The goal is to find, among 11 films with (11-20) faces, one with an ionisation energy of 5.48 eV to within 0.05 eV. We compute the ionisation energy candidate by candidate, using PBE in PySCF 2.15.1. For the structures, we used ones already relaxed with PBEsol, a separate method from the one used here.

So we start from what earlier calculations give for the band gap of each candidate:

| candidate | crystal structure | film | band gap (eV) |
|---|---|---|---|
| K2BrCl(11-20) | R-3m | 4.5 Å | 4.32 |
| AlInP2(11-20) | R3m | 8.0 Å | 1.48 |
| BiSb(11-20) | R3m | 6.7 Å | 0.17 |
| SnPbSe2(11-20) | R-3m | 8.5 Å | 0.82 |
| GeSnPCl(11-20) | R3m | 3.9 Å | 0.67 |
| In3As2P(11-20) | P3m1 | 4.3 Å | 1.64 |
| AlIn4AsP4(11-20) | R3m | 6.2 Å | 0.62 |
| Cs2BrCl(11-20) | R-3m | 5.0 Å | 4.18 |
| Pb2TeS(11-20) | P3m1 | 8.6 Å | 0.60 |
| Cd2TeS(11-20) | P3m1 | 4.3 Å | 2.44 |
| TlBiS2(11-20) | R-3m | 4.1 Å | 1.87 |

Going by earlier results for films with (11-20) faces, those whose band gap is larger mostly have an ionisation energy that is higher. That steers the next pick.

Starting with GeSnPCl(11-20), we get an ionisation energy of 4.39 eV.

The result lies below the target. The next candidate therefore has a larger band gap, namely Cs2BrCl(11-20) at 4.18 eV, and gives 5.47 eV.

So this is the crystal we were looking for.